### Target density for CrNiSe2 (P-3m1): search over pressure

This search targets a density of 7.581 g/cm³, within 0.030 g/cm³, for CrNiSe2 (P-3m1), varying the pressure. All runs use PBEsol in the unnamed code. Runs can be performed at 0, 2.5, 5 and 7.5 GPa, and at no other setting.

The search starts at 0 GPa, with a result of 7.190 g/cm³. It is known that pressure raises the density. As the value was too low, the search moved to 5 GPa, and the result was 7.503 g/cm³.

The result approached the target without reaching it. The next run, at 7.5 GPa, continues in that direction and gives 7.642 g/cm³. The search ends without a match. The settings 5 GPa and 7.5 GPa are adjacent, and their results bracket the target of 7.581 g/cm³, yet both fall outside the tolerance. The closest result, 7.642 g/cm³, belongs to 7.5 GPa. A straight line between the two results meets the target at approximately 6.4 GPa.